**Search of crystals of space group C2 that contain phosphorus for a target density**

Which of 10 crystals of space group C2 that contain phosphorus has a density of 3.8 g/cm³ within 0.1 g/cm³? Candidates are calculated one at a time with PBEsol in GPAW 26.7.0. The table below gives the mean atomic mass of every candidate, which is known beforehand.

```
candidate     mean atomic mass (u)
Ta4As3P                     122.44
Zn2Si2As3P                   55.33
Nb4P4SeS3                    55.89
MgCdSi2As2P2                 50.58
Zn4SiSn3P8                   55.85
Zn2Sn2SbP3                   72.86
LiAgP2S6                     36.91
LiAgP2Te6                    94.24
Nb4P4Se3S                    63.71
LiAgP2Se6                    65.06
```

For crystals of space group C2 that contain phosphorus, earlier results show that those with a higher mean atomic mass mostly have a higher density. The next candidate is chosen on this basis.

1. The search starts with LiAgP2Te6, which gives 5.6 g/cm³.
2. The result is above the target, so the next candidate has a lower mean atomic mass: Zn2Sn2SbP3, at 72.86 u. It gives 5.0 g/cm³.
3. Since the value exceeds the target, Nb4P4Se3S is chosen next for its lower mean atomic mass of 63.71 u. Result: 6.3 g/cm³.
4. Contrary to expectation, the result for Nb4P4Se3S moved away from the target. This shows that the mean atomic mass does not account for everything. The search continues from here. To bring the value down, a crystal with a lower mean atomic mass is taken: LiAgP2S6, at 36.91 u. Its result is 3.0 g/cm³.
5. Joining the last two results by a straight line gives a mean atomic mass of roughly 43.41 u for the target. The closest candidate left is MgCdSi2As2P2, with 50.58 u. It gives 3.8 g/cm³.

The target of 3.8 g/cm³ is met by this crystal, and the search stops here.